Among 11 crystals that contain sulfur, which one reaches a density of 6.81 g/cm³ within 0.10 g/cm³? SevenNet-l3i5+D3(BJ) calculations in SevenNet test one candidate at a time.

The mean atomic mass of the candidates, known in advance, is listed below.

```
candidate      structure  mean atomic mass (u)
MgTiS3              P4mm                    34
Zn2SeS            Pmc2_1                    60
Sr4Se3S            Pm-3m                    77
W2Se3S              P3m1                   106
Ag2Bi2TeSCl4        Amm2                    94
BiSb3S6              R3m                    77
Bi2S3               R-3m                   103
Mo4Se7S             P3m1                    81
Cu10Hg2Sb4S13      I-42m                    67
GaBiCS               R3m                    81
CdZnS2              P3m1                    60
```

The search is guided by a trend seen in earlier results for crystals that contain sulfur: where the mean atomic mass is higher, the density is mostly higher as well. Starting with BiSb3S6, the result is 5.42 g/cm³. Too low, so the search moves to a higher mean atomic mass. The choice is Ag2Bi2TeSCl4, with 94 u, which gives 6.22 g/cm³. To raise the result, a crystal with a higher mean atomic mass is taken: Bi2S3 (103 u). Its result is 6.80 g/cm³. This is the crystal that was looked for, and the search stops here.